Calculations with PBE in Quantum ESPRESSO 7.5, made for one candidate at a time, are used to identify which of 12 crystals that contain calcium has a maximum zone-centre phonon frequency without LO shift of 771.13 cm⁻¹, within 20.00 cm⁻¹. Values of the volume per atom, taken from earlier calculations, are shown for every candidate in the table.

```
candidate,structure,volume per atom (Å³)
CaCrO4,I4_1/amd,14.137
Ba2CaTeO6,I4/m,15.380
SrCaZr2O6,P4/mmm,14.341
CaZnCdS3,P3m1,25.624
Ca2PbF6,P-3m1,15.280
CsCaBr3,P6_3/mmc,39.896
CaPtF6,R-3,16.315
RbKCa2F6,Fm-3m,18.133
CaO,rock salt,14.090
Ca2SbPO6,Fm-3m,12.175
Ca2ZrTiO6,I4/m,12.416
CaTi2PbO6,P4mm,13.354
```

Previous results show a trend within crystals that contain calcium: a larger volume per atom mostly goes with a lower maximum zone-centre phonon frequency without LO shift. The search uses this to choose.

First in line is CaZnCdS3. Its calculated maximum zone-centre phonon frequency without LO shift is 327.35 cm⁻¹. A smaller volume per atom is needed after this low result, and Ca2SbPO6, at 12.175 Å³, is calculated next, giving 769.92 cm⁻¹. With this value inside the tolerance, the search is complete after two runs.